Using CP2K 2026.2 with LDA, runs at several values of the pressure are made until the lattice parameter a of Ge2As2Te5 (P-3m1) is within 0.0020 Å of 4.0811 Å. Runs are available only at the following settings: 0, 0.5, 1 and 2 GPa.

At 0 GPa, the starting point, the result is 4.0901 Å. So far the result is too high. It is known that pressure usually shortens the lattice parameters, which points the search toward 1 GPa. That run gives 4.0717 Å. The last two runs, joined by a straight line, give an estimate of about 0.49 GPa. The next run therefore goes to 0.5 GPa, the nearest available setting, giving 4.0811 Å. This is close enough to 4.0811 Å, so no further runs are needed.